Finding the share of Si replaced by Ge that gives W2MoSi6 (C222) a chosen mean nearest-neighbour distance

Using LDA in Quantum ESPRESSO 7.5, we search for the share of Si replaced by Ge at which the mean nearest-neighbour distance of W2MoSi6 (C222) equals 2.540 Å, give or take 0.002 Å. Since calculations could be done at 0, 16.7, 50, 83.3 and 100 % only, the question must be answered among these values.

The search opens with a run at 83.3 %, which gives 2.589 Å. This is too high, and a single run does not tell us which way to move, so a second run is made at 16.7 %. It gives 2.546 Å.

A straight line through the last two runs reaches the target at about 7 %. The nearest available setting is 0 %, which gives 2.540 Å. That is close enough to 2.540 Å, and the search stops after three runs.